Finding the biaxial strain in the (001) plane that gives Cu2ZnSnS4 (I-4) a chosen volume per atom

Calculations with PBEsol in GPAW 26.7.0 are used to find the biaxial strain in the (001) plane at which the volume per atom of Cu2ZnSnS4 (I-4) comes to 19.368 Å³, within 0.020 Å³. The available runs cover -1, 0, +1 and +2 % and nothing in between.

We start at 0 % and obtain 19.497 Å³.

So far the result is too high, and stretching a crystal usually gives it more volume. That points the search toward -1 %, where the value becomes 19.354 Å³. This result falls inside the tolerance, and the search stops here.